## Matching a wanted maximum zone-centre phonon frequency without LO shift within a set of crystals of two elements

Which of 14 crystals of two elements has a maximum zone-centre phonon frequency without LO shift of 384.56 cm⁻¹, within 10.00 cm⁻¹? The maximum zone-centre phonon frequency without LO shift is calculated for one candidate at a time with PBEsol in GPAW 26.7.0. Values of the mean nearest-neighbour distance, known from earlier calculations, are listed for all candidates below.

```json
[
  {"candidate": "CaIn3 (Cu3Au type)", "mean nearest-neighbour distance (Å)": 3.269},
  {"candidate": "OsGe (P2_13)", "mean nearest-neighbour distance (Å)": 2.439},
  {"candidate": "MnTe (rock salt)", "mean nearest-neighbour distance (Å)": 2.789},
  {"candidate": "Si3As4 (P-43m)", "mean nearest-neighbour distance (Å)": 2.404},
  {"candidate": "AlCo (CsCl type)", "mean nearest-neighbour distance (Å)": 2.451},
  {"candidate": "ZnAg3 (Cu3Au type)", "mean nearest-neighbour distance (Å)": 2.828},
  {"candidate": "Si7Sn (R3)", "mean nearest-neighbour distance (Å)": 2.381},
  {"candidate": "TiMo3 (R-3m)", "mean nearest-neighbour distance (Å)": 2.691},
  {"candidate": "AlHg (WC type)", "mean nearest-neighbour distance (Å)": 2.922},
  {"candidate": "SiGe (Fmmm)", "mean nearest-neighbour distance (Å)": 2.394},
  {"candidate": "TiN (rock salt)", "mean nearest-neighbour distance (Å)": 2.105},
  {"candidate": "SiGe7 (Pmm2)", "mean nearest-neighbour distance (Å)": 2.434},
  {"candidate": "ReW3 (Immm)", "mean nearest-neighbour distance (Å)": 2.702},
  {"candidate": "WMo3 (P2/m)", "mean nearest-neighbour distance (Å)": 2.712}
]
```

Previous calculations on crystals of two elements show that a lower maximum zone-centre phonon frequency without LO shift is mostly found together with a larger mean nearest-neighbour distance. The next candidate is chosen with this in mind.

For the first candidate, WMo3, the maximum zone-centre phonon frequency without LO shift comes out as 266.98 cm⁻¹. Being too low, the last result points to a smaller mean nearest-neighbour distance. SiGe7, with 2.434 Å, is calculated next and gives 388.70 cm⁻¹. With this result inside the tolerance, the crystal is identified and the search stops.